Which of 11 crystals that contain lithium has an elastic constant C13 of 93 GPa, within 4 GPa? The elastic constant C13 is calculated with SevenNet-0 in SevenNet, one candidate at a time. The formation energy of every candidate has been calculated before. These values appear in the table.

| candidate | structure | formation energy (eV/atom) |
|---|---|---|
| CaLi4CdSn2 | R-3m | -0.418 |
| LiSbF4 | R-3m | -2.369 |
| Li5Al4 | P-3m1 | -0.182 |
| LiSc4Pb | P-6m2 | -0.125 |
| LiInSn2O6 | R3 | -1.724 |
| Li2TaPO6 | R-3 | -2.327 |
| BaLiBi | P-62m | -0.813 |
| Li2TaSbO6 | R-3 | -2.210 |
| LiGe2BiO6 | P4/mmm | -1.470 |
| LiLaSb2 | P4/nmm | -0.924 |
| K2Li2Ta3NbO12 | R3 | -2.616 |

Earlier results for crystals that contain lithium show that a higher formation energy mostly goes with a lower elastic constant C13. This guides the choice among these candidates.

LiInSn2O6 is calculated first and gives 66 GPa. This is too low. The next candidate should have a lower formation energy. Li2TaSbO6, at -2.210 eV/atom, gives 95 GPa. This crystal is the one we were looking for. The search ends after two runs.